Our target is a maximum zone-centre phonon frequency without LO shift of 94.9 cm⁻¹ for SnSb (rock salt), with a tolerance of 1.0 cm⁻¹. The setting we vary is the biaxial strain in the (001) plane, and each run uses PBE+D3(BJ) in CP2K. The workflow can run calculations only at 0, +0.8, +1.6 and +2.4 %.

The first run, at +0.8 %, gives 88.4 cm⁻¹. This is below the target, and one run does not show which way to go, so a second run is made at 0 %. It gives 81.1 cm⁻¹.

The linear estimate from the last two runs is about +1.51 %, so the next run is at +1.6 %, the nearest available setting. It gives 95.2 cm⁻¹. The result is within the tolerance, which ends the search.

The following table gives each run from the steps above, in the order in which they were made.

\begin{tabular}{lr}
\hline
strain (\%) & max. phonon at Γ, no LO shift (cm⁻¹) \\
\hline
0.8 & 88.4 \\
0 & 81.1 \\
1.6 & 95.2 \\
\hline
\end{tabular}